# Finding a crystal with a chosen effective hole mass among crystals of space group Pm

The target is an effective hole mass of 0.130 mₑ, within 0.030 mₑ. The candidates are 13 crystals of space group Pm. One candidate at a time is calculated with PBEsol in VASP. The minimum direct gap of every candidate is known from earlier calculations. It is listed below.

\begin{tabular}{lr}
\hline
candidate & minimum direct gap (eV) \\
\hline
Cu2SeC2SN2 & 2.1 \\
ZrHfSnPb3O9 & 2.8 \\
Tl2S3N2O3 & 1.0 \\
GaIn2BN4 & 0.7 \\
Sc2In3B3N8 & 0.9 \\
Si5Ge7 & 0.4 \\
ZrGe2SnO6 & 2.8 \\
YAl2Ga4InN8 & 1.5 \\
Mg2ZnCdTe4 & 1.2 \\
Mg3HgSeS3 & 1.3 \\
ZnCd3SeS3 & 1.1 \\
Mg2Zn2Te3Se & 0.7 \\
Sc3Ga3In2N8 & 1.3 \\
\hline
\end{tabular}

Earlier results for crystals of space group Pm show a trend. Those with a larger minimum direct gap mostly have a larger effective hole mass. This guides the choice of candidate.

First, Mg2Zn2Te3Se is calculated. It gives 0.280 mₑ. The target is lower. Hence Si5Ge7 is tried, whose minimum direct gap is smaller at 0.4 eV. Its value is 0.131 mₑ. This result meets the target of 0.130 mₑ. The search ends with this crystal.